At which biaxial strain in the (0001) plane does the in-plane stress of ZnCdHgS3 (P3m1) reach 2.67 GPa, within 0.30 GPa? Calculations with Stillinger-Weber in LAMMPS 22 Jul 2025 answer this. Only the settings -2, -1, +1 and +2 % are available for runs.

At +1 %, the first calculation gives 1.36 GPa. With the value too low, the search moves toward +2 % because more stretching needs more tensile stress. That run gives 2.66 GPa. The result lies within the tolerance of the target, and the search stops after two runs.